**Which pressure gives the wanted lattice parameter c for TiNbMo2N4 (Cm)**

The task is to find the pressure at which the lattice parameter c of TiNbMo2N4 (Cm) reaches 5.533 Å, within 0.001 Å. Calculations with MACE-MPA-0 in MACE answer it. The search is limited to 0, 1.5, 3 and 4.5 GPa. Runs cannot be made at any other setting.

The first run is at 0 GPa. It gives 5.560 Å. So far the result is too high. Since pressure usually shortens the lattice parameters, the search moves to 3 GPa. That run gives 5.542 Å. A linear estimate from the last two runs points to about 4.5 GPa. The closest setting that can be used is 4.5 GPa. The result there is 5.533 Å. This lies within the tolerance. The search took three runs.